Among 11 crystals that contain tellurium, we are looking for one whose band gap is 1.341 eV, to within 0.060 eV. Each candidate is calculated in turn with PBEsol+SOC in VASP 6.6.1. Before these calculations, all structures were relaxed with r2SCAN. The table below lists the mean atomic mass of each candidate, which is already known.

| candidate | structure | mean atomic mass (u) |
|---|---|---|
| MgZnTe2 | P3m1 | 86 |
| Ge2TeS | Cm | 76 |
| ZrPdTe4 | P-3m1 | 118 |
| HfPdTe4 | P-3m1 | 133 |
| Mn2GaAgTe4 | I-42m | 100 |
| Mg2TeSe | I-42d | 64 |
| Zn2GaAgTe4 | I-42m | 102 |
| ZnCdTe2 | P3m1 | 108 |
| YAgTe2 | P3m1 | 113 |
| PdPtTe4 | P-3m1 | 135 |
| TiPdTe4 | P-3m1 | 111 |

When choosing among crystals that contain tellurium, it helps that a higher mean atomic mass has mostly gone with a smaller band gap in earlier results for such crystals. We let this guide the search. Our first calculation is for Mn2GaAgTe4, with a result of 0.000 eV. Too low. The next candidate should have a lower mean atomic mass, so we pick Mg2TeSe, with 64 u, and get 2.043 eV. Drawing a straight line through the last two results, we expect the target near a mean atomic mass of 76 u. The closest remaining candidate is Ge2TeS, at 76 u, which gives 0.166 eV. So the search ends without a match. Going by the results so far and the rule that guided the search, the crystal we want should have a mean atomic mass between 64 u and 76 u, but none of the untried candidates falls in that range. The closest result was that of Mg2TeSe, at 2.043 eV.